Search of crystals of space group P6/mmm for a specified value of basal-plane thermal expansion coefficient at 300 K

This section describes a search among 11 crystals of space group P6/mmm for one whose basal-plane thermal expansion coefficient at 300 K equals 10.5 ×10⁻⁶/K, within 0.8 ×10⁻⁶/K. Each candidate is calculated individually with PBEsol in Quantum ESPRESSO 7.5.

Values of the bulk modulus from earlier calculations are available for each candidate and are shown in the table below.

```json
[
  {"candidate": "TiB2", "bulk modulus (GPa)": 266.08},
  {"candidate": "ZrB2", "bulk modulus (GPa)": 250.40},
  {"candidate": "MgB2", "bulk modulus (GPa)": 151.88},
  {"candidate": "YB2", "bulk modulus (GPa)": 172.88},
  {"candidate": "Zr", "bulk modulus (GPa)": 102.01},
  {"candidate": "LaHg2", "bulk modulus (GPa)": 62.83},
  {"candidate": "CaZn5", "bulk modulus (GPa)": 75.48},
  {"candidate": "YGa2", "bulk modulus (GPa)": 82.10},
  {"candidate": "VB2", "bulk modulus (GPa)": 299.50},
  {"candidate": "SrZn5", "bulk modulus (GPa)": 68.82},
  {"candidate": "Ti", "bulk modulus (GPa)": 120.89}
]
```

For crystals of space group P6/mmm, previous results indicate that the basal-plane thermal expansion coefficient at 300 K is mostly smaller where the bulk modulus is higher. The next candidate is chosen on this basis.

For VB2, the first crystal considered, the calculation gives 3.4 ×10⁻⁶/K. As the result is too low, a candidate with a lower bulk modulus is taken next. For ZrB2 (250.40 GPa), the calculation gives 4.0 ×10⁻⁶/K. Being below the target, this result points to a crystal with a lower bulk modulus. MgB2, whose bulk modulus is 151.88 GPa, gives 5.7 ×10⁻⁶/K. The value lies below the target. The search therefore moves to Zr, whose bulk modulus of 102.01 GPa is lower, and obtains 10.3 ×10⁻⁶/K. The value agrees with the target of 10.5 ×10⁻⁶/K within the tolerance, so this crystal is the one being looked for.